This entry looks for the biaxial strain in the (0001) plane at which AlGaInSb3 (P3m1) has a density of 5.09 g/cm³, within 0.01 g/cm³. The runs use AM05 in Quantum ESPRESSO. Only 0, +0.5, +1 and +1.5 % can be used as settings.

First run: 5.17 g/cm³ at 0 %. The last result was too high. The choice of the next setting follows from the fact that stretching a crystal usually lowers its density. That setting is +0.5 %. It yields 5.13 g/cm³. The last two points, joined by a straight line, meet the target at about +1.00 %. The closest setting on offer is +1 %. There the value is 5.09 g/cm³. The search ends here, after three runs. The result is within the tolerance.